The task is to locate the biaxial strain in the (001) plane for which the in-plane stress of YHg (CsCl type) equals -1.299 GPa, with a tolerance of 0.200 GPa. All runs use PET-OMat-S in UPET. Runs can be carried out at -2, -1, +1 and +2 %, and at no other settings.

A first calculation is made at +2 % and gives 1.658 GPa.
It is known that more stretching needs more tensile stress. With the current value too high, the search therefore continues at +1 %, where the result is 0.834 GPa.
A straight line through the last two runs reaches the target at about -1.6 %. The nearest available setting is -2 %, which gives -1.356 GPa.
This lies within the tolerance, and the search ends.

A complete record of the runs, in the order they were made, is given below.

| strain (%) | in-plane stress (GPa) |
|---|---|
| 2 | 1.658 |
| 1 | 0.834 |
| -2 | -1.356 |